**Finding a specified minimum direct gap among crystals of four elements**

Among 9 crystals of four elements, we seek one whose minimum direct gap equals 1.2 eV within 0.1 eV. The minimum direct gap is computed with r2SCAN in VASP 6.6.1, for a single candidate per run.

Before the search, the mean atomic mass of each candidate is available. The values are these:

| candidate | mean atomic mass (u) |
|---|---|
| Ba2CaWO6 (Fm-3m) | 59 |
| Ca2TaAlO6 (P4/mmm) | 38 |
| B3SbAsP (Imm2) | 43 |
| Al3Ga2InN6 (P31m) | 35 |
| Y3Sc2InN6 (P2/m) | 46 |
| GeSnSeS (R3m) | 76 |
| Zn2Cd3Se2S3 (R3m) | 72 |
| Ga2CuAgSe4 (I-4) | 78 |
| Pb6Te3SeS2 (Pmmm) | 147 |

Among crystals of four elements, a higher mean atomic mass mostly goes with a smaller minimum direct gap, as earlier results show. We use this to choose which candidate to calculate. We start with Ba2CaWO6 and obtain a minimum direct gap of 3.3 eV. The result is above the target. We therefore choose a candidate with a higher mean atomic mass, namely Ga2CuAgSe4 (78 u), and obtain 0.6 eV. Too low. The next candidate should have a lower mean atomic mass, so we take Zn2Cd3Se2S3, whose mean atomic mass is 72 u. Result: 1.2 eV. This crystal is therefore the one we were looking for, and the search ends after three runs.